Our task is to find, among 10 crystals that contain sulfur, a crystal whose minimum direct gap equals 1.357 eV within 0.050 eV. Calculations with PBEsol in FLEUR are carried out for one candidate at a time. The structures on which these results rest had been relaxed with PBE beforehand. We have at our disposal the mean atomic mass of each candidate, listed in the table below.

```
candidate	structure	mean atomic mass (u)
NaBiS2	R-3m	74.02
ZnS	zinc blende	48.72
MgPbS2	R3m	73.91
Mg2TeS	R3m	52.07
CuSbSO	R3m	58.34
Li2S	antifluorite	15.31
AgAsS2	R-3m	61.73
Cd4SeS3	P3m1	78.10
AlCuS2	I-42d	38.66
Pb4SeS3	Pm-3m	125.49
```

For crystals that contain sulfur, earlier results indicate that the minimum direct gap is mostly smaller where the mean atomic mass is higher. The choice of candidate is guided accordingly.

The first calculation, for ZnS, yields a minimum direct gap of 1.882 eV. Since the value is too high, the next candidate should have a higher mean atomic mass. We choose AgAsS2 (61.73 u), which gives 1.020 eV. From a linear estimate based on the last two results, the target should lie at a mean atomic mass of about 56.64 u. The nearest candidate left is CuSbSO (58.34 u), which gives 1.369 eV. The result matches the target of 1.357 eV within the tolerance, so this is the crystal we were looking for.